I searched for the biaxial strain in the (100) plane at which the calculated effective electron mass of NbInPb2O6 (Amm2) equals 0.789 mₑ within 0.005 mₑ. All runs used PBE in VASP. Only a fixed set of settings could be run, namely -2, -1, 0, +1 and +2 %.

At 0 %, the first calculation yielded 0.800 mₑ. The value was too high. Since one run alone does not indicate the direction, a second run followed at -1 %, giving 0.828 mₑ. The last step went the wrong way, so I moved to +2 %, on the other side, which gave 0.768 mₑ. The last two runs, joined by a straight line, point to about +0.9 %. I therefore calculated at +1 % and obtained 0.776 mₑ. The search ended without a match. The target of 0.789 mₑ falls between the results for the neighbouring settings 0 % and +1 %, but both lie outside the tolerance. I report 0 % as the closest, at 0.800 mₑ, and linear interpolation places the target near +0.5 %.